Finding the right share of Si replaced by Ge for a target refractive index in SiO2 (P4_12_12)

My question here is simple: what share of Si replaced by Ge brings the refractive index of SiO2 (P4_12_12) to 1.601, give or take 0.010? To find out, I ran PBEsol calculations in VASP 6.6.1. The settings available to me were limited to 0, 25, 50, 75 and 100 %.

At 0 %, the result is 1.501.

Because I had started at an extreme setting and fallen short, there was only one direction left to go. I moved to 25 % and obtained 1.553.

By a straight line through the last two points, the target should lie around 48 %. At 50 %, the nearest setting, the result is 1.606.

Since this is within the tolerance, there was no need for another run.

For completeness, here are all the runs described above, in the order I made them.

\begin{tabular}{lr}
\hline
share replaced (\%) & long-wavelength refractive index \\
\hline
0 & 1.501 \\
25 & 1.553 \\
50 & 1.606 \\
\hline
\end{tabular}